### Finding the crystal among films that contain oxygen with the wanted electron affinity

The task is to pick out, from 11 films that contain oxygen, one with an electron affinity of 2.84 eV within 0.10 eV. The candidates are calculated singly with PBEsol+D3(BJ) in SIESTA 5.4.2. Before these calculations, we relaxed all structures with PBE.

We already have the band gap for all candidates from earlier work, as follows.

```
candidate         crystal structure    film  band gap (eV)
SiGeO4(010)                    Cmmm  12.4 Å          1.943
MgZn2CdO4(11-20)               P3m1   8.4 Å          1.350
MgZn3O4(11-20)                 P3m1   6.6 Å          1.919
AlInHgO4(11-20)                 R3m   8.4 Å          1.063
LaSO(110)                      Cmce  10.9 Å          1.781
LiAlO2(11-20)                  R-3m   4.2 Å          2.478
MgPbO2(100)                  P4/nmm   6.4 Å          2.100
Mg2ZnO3(010)                   Immm   4.3 Å          2.498
Al2O3(0001)                    R-3c   4.4 Å          3.511
Zn3GeO4(11-20)                  R3m   6.8 Å          0.883
MgBe3O4(010)                     Cm   7.1 Å          4.272
```

Previous calculations on films that contain oxygen show a pattern: where the band gap is larger, the electron affinity is mostly smaller. This steers our choice. Our first calculation, for Al2O3(0001), gives 2.23 eV. Since we fell short, the next candidate is Mg2ZnO3(010), whose band gap is smaller at 2.498 eV. It comes out at 2.48 eV. Drawing a straight line through the two latest results, the target should sit at a band gap of roughly 1.039 eV. Among those left, AlInHgO4(11-20) is nearest at 1.063 eV. Its result is 5.05 eV. The straight line through the last two results reaches the target at a band gap of about 2.297 eV, so LiAlO2(11-20), with 2.478 eV, is next. It comes out at 2.85 eV. So this is the crystal we were looking for, and the search ends after four runs.